### Finding the biaxial strain in the (0001) plane that gives B2PN (R3m) a chosen minimum direct gap

The biaxial strain in the (0001) plane is adjusted until the minimum direct gap of B2PN (R3m) lies within 0.010 eV of 1.331 eV. Each run uses PW91 as implemented in FLEUR. The crystal structures had been relaxed with PBE before these calculations. Runs could be carried out at 0, +1, +2 and +3 % and at no other setting.

The search begins at 0 %, which gives 1.387 eV. The first run was made at an extreme setting. Its result was too high. This left only the settings on one side as candidates. The next choice was +2 %, which gave 1.264 eV.

A linear estimate puts the target at roughly +0.9 %. The nearest setting, +1 %, gives 1.338 eV. The result meets the target of 1.331 eV within the tolerance. No further run is needed, and the search ends after three runs.